Among 8 crystals of space group F-43m that contain nitrogen, I searched for one whose band gap is 2.685 eV to within 0.080 eV. Each candidate was calculated separately with PBE in GPAW 26.7.0. From earlier calculations I already have the volume per atom for every candidate, as shown in the following table.

```
candidate,volume per atom (Å³)
ZrSi4GeN8,9.670
HfSi4GeN8,9.666
SiGe5N8,9.970
Zr5SiN8,12.768
Si4GePbN8,9.844
TiSi4GeN8,9.241
YFeNi4N8,10.145
Ge5SnN8,10.835
```

I guide the choice by a trend seen in earlier results for crystals of space group F-43m that contain nitrogen: those with a larger volume per atom mostly have a smaller band gap.

Starting candidate: YFeNi4N8, result 0.000 eV. Since the value falls short of the target, I took HfSi4GeN8, whose volume per atom is smaller at 9.666 Å³. The result was 2.741 eV. This is the crystal the search was meant to find, and no further candidates need checking.